## Selecting among crystals with the rutile structure by lattice parameter c

Among 13 crystals with the rutile structure, we look for one with a lattice parameter c of 4.2621 Å, to within 0.0400 Å. Candidates are calculated one after another with PET-OMAD-S in UPET.

The table below lists the mean atomic mass of every candidate, known beforehand.

```json
[
  {"candidate": "SiO2", "mean atomic mass (u)": 20.0},
  {"candidate": "HfO2", "mean atomic mass (u)": 70.2},
  {"candidate": "Cs2O", "mean atomic mass (u)": 93.9},
  {"candidate": "NbS2", "mean atomic mass (u)": 52.3},
  {"candidate": "IrO2", "mean atomic mass (u)": 74.7},
  {"candidate": "Li2O", "mean atomic mass (u)": 10.0},
  {"candidate": "PdF2", "mean atomic mass (u)": 48.1},
  {"candidate": "RuO2", "mean atomic mass (u)": 44.4},
  {"candidate": "Hf2N", "mean atomic mass (u)": 123.7},
  {"candidate": "PbO2", "mean atomic mass (u)": 79.7},
  {"candidate": "BeH2", "mean atomic mass (u)": 3.7},
  {"candidate": "GeSe2", "mean atomic mass (u)": 76.9},
  {"candidate": "TeO2", "mean atomic mass (u)": 53.2}
]
```

Guide for the search: in earlier results for crystals with the rutile structure, a higher mean atomic mass mostly came with a larger lattice parameter c.

The calculation for PdF2, the first candidate, gives 3.4442 Å.

The result is too low. With a higher mean atomic mass of 93.9 u, Cs2O is next and gives 4.2349 Å.

That meets the tolerance. The search ends here after two runs.